# How to tune the mean nearest-neighbour distance of ZrTiO4 (Pmmm) through the strain along [010] under uniaxial stress

At which strain along [010] under uniaxial stress does the mean nearest-neighbour distance of ZrTiO4 (Pmmm) reach 2.0109 Å? We allow a tolerance of 0.0010 Å and find the answer with rigid-ion Morse calculations in LAMMPS. It helps to know from the start that runs are possible only at -2.4, -1.2, 0, +1.2 and +2.4 % and at no setting in between.

We begin at 0 %. This first run gives 2.0046 Å.

At this point the result is too low. Here a basic fact helps us: stretching a crystal usually moves its atoms apart. Following it, we choose +2.4 % for the next run and obtain 2.0180 Å.

A straight line through the last two runs reaches the target at about +1.1 %. The nearest setting available is +1.2 %, and it gives 2.0112 Å.

That result lies within the tolerance, and we can stop here. The search took three runs.